**Search over strain along [010] under uniaxial stress for a target transverse strain in Co4RuSi10 (C2/m)**

Sought here is the strain along [010] under uniaxial stress that gives Co4RuSi10 (C2/m) a transverse strain of -0.277 % within 0.060 %. The values come from PET-OMat-S in UPET. Runs are possible only at -1.5, -0.75, +0.75 and +1.5 %.

A first calculation at +1.5 % returns -0.534 %.

So far the result is too low. Because a crystal that is stretched in one direction usually shrinks across it, the search turns to +0.75 %. The run there gives -0.259 %. That meets the target of -0.277 %: +0.75 %, with -0.259 %, after two runs.